**Share of In replaced by Cd required for a target lattice parameter c in ScAlIn2N4 (P-42m)**

The aim is to find the share of In replaced by Cd at which the lattice parameter c of ScAlIn2N4 (P-42m) reaches 4.817 Å, within 0.002 Å. This is determined from PET-OMat-S calculations in UPET. No runs can be made at settings other than 0, 6.25, 12.5 and 25 %.

The search begins at 0 %, which gives 4.812 Å.

Starting from an extreme setting gave a value that is too low. That leaves settings on one side only, and the next run, with 6.25 %, gives 4.818 Å.

The value falls inside the tolerance, which ends the search.

An interpolation between the runs puts the exact value of 4.817 Å at about 5.21 %.